SiO2 (P3_121): finding the pressure that gives the wanted lattice parameter c

Goal for SiO2 (P3_121): find the pressure that gives a lattice parameter c of 5.5215 Å, to within 0.0200 Å. Runs are done in VASP 6.6.1 at the PBE level. Runs can be done only at 0, 5, 10 and 20 GPa.

Run 1, at 20 GPa, yields 5.1769 Å. Current value too low. As pressure usually shortens the lattice parameters, 10 GPa is the setting to try now. It gives 5.2669 Å. Moving further in the same direction, to 5 GPa, gives 5.3496 Å. Straight-line estimate: -5.4 GPa. The run at 0 GPa, nearest to it, yields 5.5179 Å. That is within the tolerance of the target, so the search stops here.